## Required biaxial strain in the (001) plane for a target density in ZrNb3CN3 (Pm)

The density of ZrNb3CN3 (Pm) depends on the biaxial strain in the (001) plane. Target: 7.88 g/cm³, tolerance 0.02 g/cm³. Each run is a CHGNet 0.3.0 calculation in the chgnet package. We can run at -2.4, -1.2, 0, +1.2 and +2.4 % and at no other setting.

At 0 %, the first calculation gives 7.75 g/cm³. It is known that stretching a crystal usually lowers its density. The value is too low, so -2.4 % is the next setting. It gives 7.91 g/cm³. Bracket: -2.4 % to 0 %. Next setting inside the bracket: -1.2 %. Result: 7.83 g/cm³. The target 7.88 g/cm³ sits between the results for -2.4 % and -1.2 %. These settings are neighbours, and no setting lies between them. Neither result is within the tolerance. Best result: 7.91 g/cm³, from -2.4 %. Estimated crossing point on a straight line: about -1.9 %.